**Finding the pressure that gives Nb2C (CdI2 type) the right lattice parameter c**

To settle which pressure yields a lattice parameter c of 4.9401 Å for Nb2C (CdI2 type), within 0.0040 Å, a series of r2SCAN calculations was run in the unnamed code. Because runs can only be performed at 0, 3, 6 and 12 GPa, the question comes down to choosing among these settings.

The search begins at 0 GPa, where the result is 4.9830 Å. So far the result is too high. Physics offers a guide here: pressure usually shortens the lattice parameters. Following that hint, the next run uses 3 GPa and yields 4.9617 Å.

A linear estimate from the last two runs points to roughly 6.0 GPa, so the next run uses the nearest available setting, 6 GPa, and yields 4.9420 Å. The result sits close enough to the target to count as a hit, and the search finishes after three runs.